We search among 12 crystals that contain titanium for one with a formation energy of -0.4069 eV/atom within 0.1000 eV/atom, computing one candidate at a time with PBE in VASP 6.6.1. The following table gives the mean nearest-neighbour distance of the candidates, as obtained in earlier calculations.

| candidate | structure | mean nearest-neighbour distance (Å) |
|---|---|---|
| HfTiGe2O8 | I-4m2 | 1.813 |
| La2TiS2N2 | P-6m2 | 2.429 |
| ZrTiSn2O6 | P4/mmm | 2.151 |
| ZrTi3N4 | R-3m | 2.156 |
| TiAlNi2 | Heusler | 2.553 |
| TiVCo2Si2 | P2_1/m | 2.362 |
| Mg2TiSiO6 | R3 | 1.872 |
| CaTi2O5 | Pmmn | 1.892 |
| Ti2MoSiC2 | P6_3mc | 2.206 |
| HfTi2NbN4 | P2/m | 2.166 |
| TiBeCdPb2 | P4/nmm | 2.708 |
| HfTiSi2Ge2 | F222 | 2.644 |

Earlier results indicate that, among crystals that contain titanium, the formation energy is mostly higher when the mean nearest-neighbour distance is larger. We let this guide the search.

For La2TiS2N2, the first candidate, we obtain a formation energy of -1.2201 eV/atom. Too low. Next comes HfTiSi2Ge2, with a larger mean nearest-neighbour distance of 2.644 Å. We obtain -0.4414 eV/atom. This crystal matches the target of -0.4069 eV/atom, and the search stops after two runs.